### Screening crystals of three elements by longitudinal speed of sound

We look for a crystal with a longitudinal speed of sound of 7.4 km/s within 0.1 km/s among 17 crystals of three elements. Each candidate gets its own PBE calculation in VASP 6.6.1. The table below lists the known mean atomic mass of each candidate.

```
candidate          mean atomic mass (u)
GaAgO2 (P3m1)                     52.40
ZnCd3S4 (P-43m)                   66.36
Al4GaP5 (I-4m2)                   33.25
ZnCdSe2 (I-42d)                   83.93
AlGa2Sb3 (I-4m2)                  88.62
Ta4C3N (Pm-3m)                    96.73
Mg2SeS (P-4m2)                    39.91
HfMoN2 (P-3m1)                    75.61
HfSiC2 (P-4m2)                    57.65
Tl2SnF6 (P-3m1)                   71.27
ScGaN2 (P3m1)                     35.67
Sc2CuAg (Heusler)                 65.33
LaYO3 (P3m1)                      55.16
GaAl3N4 (Pm)                      25.84
Zr2SN2 (P6_3/mmc)                 48.50
Al4Sb3As (P-43m)                  68.52
Cd4Se3S (Pm-3m)                   89.83
```

Among crystals of three elements, a higher mean atomic mass mostly goes with a lower longitudinal speed of sound, according to earlier results. This guides our choice of candidates. First we compute Tl2SnF6 and find a longitudinal speed of sound of 2.3 km/s. Since the value is too low, we choose GaAl3N4, with a lower mean atomic mass of 25.84 u, and obtain 9.4 km/s. A straight line through the last two results places the target at a mean atomic mass of about 38.64 u. Among the remaining candidates, Mg2SeS comes nearest, with 39.91 u, and gives 5.3 km/s. Fitting a straight line to the last two results places the target at a mean atomic mass of about 32.70 u. Al4GaP5, at 33.25 u, is the closest of those left, and its result is 7.4 km/s. Al4GaP5 yields 7.4 km/s and meets the target. The search takes four runs.